Among 16 crystals of space group I-42m, we look for one with a heat capacity at 300 K of 16.1 J/(K·mol of atoms) within 0.2 J/(K·mol of atoms), calculating the heat capacity at 300 K with PET-OMAD-S in UPET for one candidate at a time. The mean atomic mass of each candidate is already known and appears in the following table.

| candidate | mean atomic mass (u) |
|---|---|
| Li2ZnSnS4 | 40.8 |
| ZnCu2GeS4 | 49.2 |
| Cs2HgSnTe4 | 136.9 |
| Hf4SiGe3S4 | 90.7 |
| Rb2HgSnTe4 | 125.1 |
| Cu2HgSiSe4 | 84.0 |
| Al3InP4 | 40.0 |
| GaAl3N4 | 25.8 |
| Cu2HgSiTe4 | 108.3 |
| Cu2ZnSnSe4 | 78.4 |
| Ga3InP4 | 56.0 |
| ZnCu2SiSe4 | 67.1 |
| AlIn3As4 | 83.9 |
| GaAl3As4 | 56.3 |
| Al4SbAs3 | 56.8 |
| Al3GaSb4 | 79.7 |

Earlier results for crystals of space group I-42m show that those with a higher mean atomic mass mostly have a higher heat capacity at 300 K. This guides the choice of candidates. The search starts at Rb2HgSnTe4, whose heat capacity at 300 K is 25.5 J/(K·mol of atoms). To bring the result down, we take a crystal with a lower mean atomic mass, namely GaAl3N4 at 25.8 u. Its result is 16.1 J/(K·mol of atoms). This crystal meets the target of 16.1 J/(K·mol of atoms), and the search stops.